We look among 9 crystals of space group Cmcm for one whose minimum direct gap equals 1.38 eV to within 0.20 eV. Each candidate in turn receives an r2SCAN+rVV10 calculation in VASP 6.6.1. The crystal structures used here come from an earlier relaxation with r2SCAN. For every candidate the mean atomic mass is already known. The table gives it.

| candidate | mean atomic mass (u) |
|---|---|
| WS3 | 70.0 |
| InCl | 75.1 |
| CaHf2O5 | 59.6 |
| MgHf2O5 | 57.7 |
| SrHfO3 | 62.8 |
| WO3 | 58.0 |
| InBr | 97.4 |
| Al2O3 | 20.4 |
| InI | 120.9 |

The choice of the next candidate follows a trend seen in earlier results for crystals of space group Cmcm: a higher mean atomic mass mostly comes with a smaller minimum direct gap. We begin with SrHfO3, which gives 4.56 eV. The value lies above the target. We therefore choose InBr, with a higher mean atomic mass of 97.4 u, and obtain 1.59 eV. Since the result exceeds the target, the next candidate has a higher mean atomic mass. We take InI (120.9 u) and find 1.58 eV. The result meets the target of 1.38 eV, so this crystal is the one sought.